Which pressure gives Mg3ZnO4 (P4/mmm) a maximum zone-centre phonon frequency without LO shift of 632.77 cm⁻¹, within 2.00 cm⁻¹? Runs with PBEsol in VASP 6.6.1 settle this. Calculations can only be run at the following settings: 0, 2.5, 5 and 10 GPa.

We start at 2.5 GPa and obtain 610.47 cm⁻¹. The value is below the target. With a single run the direction is unknown, so we try 10 GPa, which gives 633.97 cm⁻¹.

This falls within the tolerance, which ends the search. By interpolation, the setting for exactly 632.77 cm⁻¹ is about 9.62 GPa.